Candidates for a target band gap among crystals that contain cadmium

This section searches 9 crystals that contain cadmium for one with a band gap of 0.192 eV to within 0.040 eV, calculating the band gap of each candidate in turn with PBE in the unnamed plane-wave code.

The candidates and their mean nearest-neighbour distance, taken from earlier calculations:

| candidate | structure | mean nearest-neighbour distance (Å) |
|---|---|---|
| CdF2 | Pnma | 2.2932 |
| CrCd2FePt2 | R3m | 2.6447 |
| Cd4SiGeSn2O12 | R-3 | 1.9706 |
| La2MgCdAg4 | P4/mmm | 3.1364 |
| ZnCdAs4 | F222 | 2.5303 |
| CdPb3TeSe3 | Cm | 2.8834 |
| Cd2Sn2AsP3 | Cm | 2.5553 |
| ZrCdSeC | P3m1 | 2.2332 |
| Zn3CdO4 | P3m1 | 2.0131 |

Among crystals that contain cadmium, a larger mean nearest-neighbour distance mostly goes with a smaller band gap, according to earlier results. The choice of the next candidate follows this trend.

The first candidate is Cd2Sn2AsP3. Its band gap comes out as 0.000 eV. Below target, so the next choice is ZnCdAs4, with a smaller mean nearest-neighbour distance of 2.5303 Å. It yields 0.181 eV. This crystal satisfies the tolerance for the target value 0.192 eV, which ends the search after two runs.